# Which of the crystals that contain potassium reaches a target formation energy

Which of 9 crystals that contain potassium has a formation energy of -0.60 eV/atom, within 0.08 eV/atom? We calculate the formation energy candidate by candidate with PBEsol in VASP. The table below lists the volume per atom of each candidate from earlier calculations.

| candidate | volume per atom (Å³) |
|---|---|
| KLaSi2O6 (Pmn2_1) | 15.613 |
| K2SnI6 (Fm-3m) | 41.185 |
| KBrO3 (R3m) | 16.642 |
| KScPb2Se6 (Amm2) | 32.361 |
| K4Ta3NbS12 (R3m) | 22.697 |
| K4AgAuSb2 (C2/m) | 32.882 |
| KAl4IO6 (P6/mmm) | 20.115 |
| KAuCl4 (P2_1/c) | 27.889 |
| KLiSb2F12 (R-3m) | 18.511 |

Earlier results indicate that, among crystals that contain potassium, the formation energy is mostly higher when the volume per atom is larger. We let this guide the search.

The first candidate is KLiSb2F12, and its formation energy comes out as -2.56 eV/atom.

Too low. Next comes K4AgAuSb2, with a larger volume per atom of 32.882 Å³. We obtain -0.43 eV/atom.

Drawing a straight line through the last two results, we expect the target at a volume per atom of about 31.735 Å³. The nearest candidate left is KScPb2Se6 (32.361 Å³), which yields -0.65 eV/atom.

The result lies within the tolerance. We take this crystal as the answer and end the search.